**Crystals of two elements: search for a crystal with the required maximum zone-centre phonon frequency without LO shift**

This record covers a search among 10 crystals of two elements for a maximum zone-centre phonon frequency without LO shift of 286.7 cm⁻¹ within 10.0 cm⁻¹. The maximum zone-centre phonon frequency without LO shift of each candidate was calculated individually, using MACE-MPA-0 in MACE 0.3.16. From earlier calculations, the mean nearest-neighbour distance was available for every candidate:

```
candidate   structure  mean nearest-neighbour distance (Å)
HfO2           rutile                               2.0969
ZnTe         wurtzite                               2.6885
TiCo3      Cu3Au type                               2.5460
CuIr2          I4/mcm                               2.4210
LaAs        rock salt                               3.1016
NiBi4          P4/nbm                               2.8767
FeTe2            Pa-3                               2.5766
NaMg             Pmmn                               3.3053
SiGe             P3m1                               2.3995
CaSi2            R-3m                               2.6265
```

Earlier results for crystals of two elements showed that those with a larger mean nearest-neighbour distance mostly had a lower maximum zone-centre phonon frequency without LO shift. This trend was used to choose the next candidate.

A first calculation for LaAs returned 120.5 cm⁻¹. Too low. The next candidate, NiBi4, had a smaller mean nearest-neighbour distance (2.8767 Å) and gave 115.7 cm⁻¹. NiBi4 did not follow the rule of thumb: its result moved away from the target. The mean nearest-neighbour distance alone was therefore not decisive, and further candidates were calculated. To bring the value up, a smaller mean nearest-neighbour distance was needed. TiCo3, at 2.5460 Å, was calculated and returned 282.4 cm⁻¹. This crystal satisfied the criterion, and the search was closed.